# Which pressure gives CdPbO2 (P4mm) the wanted density

The aim was to find the pressure at which the density of CdPbO2 (P4mm) reached 9.33 g/cm³, within 0.05 g/cm³. Calculations with rev-vdW-DF2 in VASP 6.6.1 were used. Runs were possible only at 0, 1.5, 3, 4.5 and 6 GPa.

Run 1 was made at 3 GPa and gave 8.93 g/cm³. The value so far was too low. Since pressure raises the density, the next run used 4.5 GPa, which gave 9.19 g/cm³. A straight line through the two latest runs gave about 5.3 GPa for the target, so the next run was at 6 GPa, the closest available. It gave 9.42 g/cm³. No available setting satisfied the tolerance. The two neighbouring runs, 4.5 GPa and 6 GPa, enclosed 9.33 g/cm³ between them. The nearer result belonged to 6 GPa (9.42 g/cm³), and linear interpolation indicated about 5.4 GPa.